In this protocol the formation energy of 8 crystals that contain phosphorus is calculated one crystal after the other with r2SCAN+D4 in the unnamed plane-wave code until one of them reaches -0.35 eV/atom within 0.02 eV/atom.

The candidates are listed below together with their mean atomic mass, which is known beforehand.

| candidate | mean atomic mass (u) |
|---|---|
| Ga5As2P3 (R3m) | 59.1 |
| Ga2In5P7 (R3m) | 66.5 |
| In6AsPN4 (P3m1) | 70.9 |
| Ga6AsPN4 (P3m1) | 48.4 |
| Al5As2P3 (R3m) | 37.8 |
| In5SbAsP3 (R3m) | 86.4 |
| Al2AsP (R3m) | 40.0 |
| Al6AsPN4 (P3m1) | 27.0 |

For crystals that contain phosphorus, earlier results indicate that a higher mean atomic mass mostly comes with a higher formation energy, so the next candidate is picked accordingly.

The calculation for In6AsPN4, the first candidate, yields -0.05 eV/atom.

Because the last result is too high, we move to Ga6AsPN4, whose mean atomic mass of 48.4 u is lower. The calculation yields -0.35 eV/atom.

This crystal thus meets the target within the tolerance, which concludes the search after two runs.